# Target density of Fe5Ni (Cmmm): scan over biaxial strain in the (001) plane

Calculations with PET-OMat-S in UPET were run for Fe5Ni (Cmmm) to find the biaxial strain in the (001) plane giving a density of 8.198 g/cm³, within 0.020 g/cm³. Only the settings -1.5, -0.75, 0, +0.75 and +1.5 % were accessible to the calculations.

We started at 0 %, which gave 8.088 g/cm³.
Because stretching a crystal usually lowers its density, a value that was too low pointed towards −0.75 %. The run at −0.75 % gave 8.168 g/cm³.
The change was in the right direction but too small, so we went on to −1.5 % and obtained 8.252 g/cm³.
The results for −1.5 % and −0.75 % lay on opposite sides of 8.198 g/cm³, and these two settings are next to each other in the list, so no further setting was left to try. Neither result was within the tolerance. The closest was −0.75 %, giving 8.168 g/cm³, and a straight-line estimate between them came to about −1.02 %.